### Selection of a crystal by formation energy from crystals that contain copper

This search looked for a formation energy of −0.79 eV/atom, within 0.04 eV/atom, among 12 crystals that contain copper. The formation energy was computed candidate by candidate with PBEsol in GPAW 26.7.0. The table below records the volume per atom of each candidate, taken from earlier calculations.

| candidate | structure | volume per atom (Å³) |
|---|---|---|
| NiCu2Rh2 | Immm | 12.247 |
| SrCuBiS3 | Cmcm | 21.941 |
| CoCuSi4 | R-3m | 13.445 |
| Co3Cu | Cu3Au type | 10.755 |
| NaCuICl | P4/mmm | 23.084 |
| Cs2CuBiBr6 | P4/mmm | 33.722 |
| Al2Cu2SeS3 | C2 | 18.935 |
| CdCu2GeSe4 | I-42m | 22.715 |
| CuSnO2 | P4/nmm | 15.787 |
| CdCuS2 | C2/m | 18.462 |
| TiNbCu2 | P4mm | 14.316 |
| Cu4HN | P-43m | 10.698 |

Earlier results for crystals that contain copper showed that those with a larger volume per atom mostly had a lower formation energy. This trend guided the choice of candidates.

The first calculation, for SrCuBiS3, returned −0.96 eV/atom. Since the value fell short of the target, Al2Cu2SeS3 was chosen for its smaller volume per atom of 18.935 Å³. Its result was −0.78 eV/atom. This crystal met the target, so the search stopped here.